# Which of the crystals of three elements has the wanted effective electron mass

This entry searches 12 crystals of three elements for one whose effective electron mass is 0.81 mₑ to within 0.03 mₑ. Candidates are calculated one after another with PBE, using CP2K. Before these calculations, each structure was relaxed with PBEsol.

For each candidate the minimum direct gap is already known from earlier calculations, and these values are collected in the following table.

```
candidate  structure  minimum direct gap (eV)
GeSn5N8        F-43m                    0.413
Li2SeO4         Cmcm                    3.747
In2SnO5         Pnma                    1.075
Li4BrCl3        C2/m                    5.633
Zr3HfO8        I-42m                    4.255
ZrSiO4         F-43m                    4.894
NaLi2F3         P2/m                    7.631
MgZn5Te6          R3                    1.308
Hf2SiN4         Imma                    1.449
YSc3O6            R3                    4.373
YInO3            R32                    2.866
YScO3           P3m1                    4.078
```

The choice is guided by earlier results for crystals of three elements, in which the minimum direct gap and the effective electron mass mostly rise together. Starting with YSc3O6, the calculation gives 1.66 mₑ. That is too high, so a crystal with a smaller minimum direct gap is chosen next: In2SnO5, whose minimum direct gap is 1.075 eV. It gives 0.20 mₑ. A straight line through the last two results puts the target at a minimum direct gap of about 2.453 eV. Of the candidates left, YInO3 comes nearest, at 2.866 eV, and gives 0.33 mₑ. As the result is too low, the search moves to a larger minimum direct gap and takes Zr3HfO8 (4.255 eV), which comes out at 0.80 mₑ. With this the result falls inside the tolerance, which identifies the crystal that was looked for.